Objective: the share of In replaced by Ga at which InSb (rock salt) has a density of 7.14 g/cm³, to within 0.01 g/cm³. Method: PBEsol as implemented in VASP 6.6.1. Calculations are available only at the following settings: 0, 25, 50, 75 and 100 %.

An initial run at 25 % gives 7.05 g/cm³.

The value falls short of the target, and the direction of change is not yet known. A run at 50 % gives 6.98 g/cm³.

The change was in the wrong direction. Reversing to 0 % gives 7.14 g/cm³.

This lies within the tolerance, and the search ends.